## Finding the biaxial strain in the (001) plane that gives Ba2ZrTiO6 (Pmm2) the wanted mean nearest-neighbour distance

The aim here is to find the biaxial strain in the (001) plane at which the mean nearest-neighbour distance of Ba2ZrTiO6 (Pmm2) reaches 2.1612 Å, within 0.0010 Å. The calculations use WC in SIESTA. Calculations were possible only at 0, +1, +2 and +3 %.

At 0 %, the first calculation gives 2.1410 Å. The value so far is too low. Since stretching a crystal usually moves its atoms apart, the next setting should lie on the side that corrects this, so we try +2 %, which gives 2.1547 Å. A straight line through the last two runs reaches the target at about +2.9 %. The nearest available setting is +3 %, which gives 2.1608 Å. This run, at +3 %, gives 2.1608 Å and meets the target, so we stop after three runs.